A crystal with a Debye temperature of 288 K, within a tolerance of 20 K, is sought among 12 crystals that contain beryllium. Calculations are performed one crystal at a time, with PET-OMat-S in UPET.

Earlier calculations provide the volume per atom for every candidate, as shown below.

```
candidate,structure,volume per atom (Å³)
BeGeAs2,I-42d,20.3
BeCd2Te3,P3m1,31.6
LiBeP,P4/nmm,13.0
Zn2BeSeS2,P3m1,19.4
MgBe3Te4,P-43m,25.6
BeAl2SiN4,I-42m,9.6
BeAlCo2,Heusler,10.3
BeSnSe2,R-3m,20.7
BeCd4Te4Se,R3m,32.2
Be2AlGaIr4,R-3m,12.6
Zn4Be2Se3S3,Cm,19.7
BePbS2,P4/mmm,21.1
```

Earlier results for crystals that contain beryllium show that those with a larger volume per atom mostly have a lower Debye temperature. This is used to guide the choice of candidates.

Starting with Zn2BeSeS2, a value of 362 K was obtained. As the last result is too high, BePbS2, with a larger volume per atom (21.1 Å³), was calculated next and gave 293 K. This crystal reproduces 288 K within the tolerance and is therefore the one that was looked for.